The question is which shear strain between [1-100] and [0001] brings the c-axis lattice thermal conductivity at 300 K of Al2BAs3 (P3m1) to 23.42 W/(m K), within 0.06 W/(m K). Each run uses PBEsol in GPAW 26.7.0. Runs can be made at 0, +1.2, +2.4 and +3.6 % and at no other settings.

Starting at +1.2 % gives 24.30 W/(m K). The value exceeds the target, and the right direction is not yet clear. At 0 %, the result is 24.61 W/(m K). A straight line through the last two runs reaches the target at about +4.6 %. The nearest available setting, +3.6 %, gives 23.42 W/(m K). That is close enough to 23.42 W/(m K), within tolerance, so no further run is made.